## Finding the pressure at which NbAl4Mo (F222) reaches a target density

The goal is to find the pressure that brings the density of NbAl4Mo (F222) to 5.428 g/cm³, with a tolerance of 0.020 g/cm³. Each run is a MACE-MPA-0 calculation in MACE 0.3.16. The settings you can choose from are 0, 5, 10 and 15 GPa, and nothing in between can be run.

We start at 0 GPa and get 5.131 g/cm³. The current value is too low. We know that pressure raises the density. That points to 5 GPa as the next setting, and it gives 5.286 g/cm³. A linear estimate based on the last two runs points to about 9.6 GPa. We take the nearest available setting, 10 GPa, which gives 5.428 g/cm³. We are within the tolerance now, so the search stops here after three runs.